Which of 9 crystals that contain tungsten has a density of states near the Fermi level of 0.286 states/eV per atom within 0.020 states/eV per atom? To answer this, candidates were calculated one after another using PBEsol as implemented in CP2K. Prior to these calculations, the geometries were optimised with r2SCAN. For all candidates, the mean atomic mass is available beforehand, as listed below.

| candidate | mean atomic mass (u) |
|---|---|
| CrWSbO (P4/nmm) | 93.40 |
| Re7W3 (P3m1) | 185.50 |
| PtW2Si3 (Cm) | 107.84 |
| VWC2 (Pmm2) | 64.70 |
| Sr2CuWO6 (I4/m) | 51.86 |
| TaRuW (Amm2) | 155.29 |
| TaWO4 (Cmmm) | 71.46 |
| Ta4WN5 (P-6m2) | 97.77 |
| Ta2AlW (P4_2/mmc) | 143.18 |

The choice of the next candidate draws on earlier results for crystals that contain tungsten, in which a higher mean atomic mass was mostly accompanied by a higher density of states near the Fermi level.

Starting with TaWO4, the calculated density of states near the Fermi level is 0.429 states/eV per atom.

Being above the target, this result points to a lower mean atomic mass. Sr2CuWO6, with 51.86 u, was therefore calculated next and gives 0.298 states/eV per atom.

This crystal is therefore the one sought, and the search ends here.